The question is at which biaxial strain in the (11-20) plane the strain normal to the plane of Sc2Ge2Te5 (P-3m1) reaches -0.306 %, within 0.040 %. Calculations with r2SCAN+rVV10 in VASP 6.6.1 are used to answer it. No settings other than -1, -0.5, +0.5 and +1 % could be computed in this series.

At -0.5 %, the result was 0.228 %. Since the value so far is too high and a crystal that is stretched in a plane usually gets thinner across it, the search continued with +1 %. This run gave -0.424 %.

The last two results, joined by a straight line, indicate roughly +0.73 %. At +0.5 %, the closest setting, the result was -0.232 %. The target of -0.306 % is bracketed by the results for +0.5 % and +1 %, which are neighbours among the available settings. Both miss the tolerance, so no setting is accepted. The result for +0.5 % is the closest, at -0.232 %. By linear interpolation the target would be reached at about +0.69 %.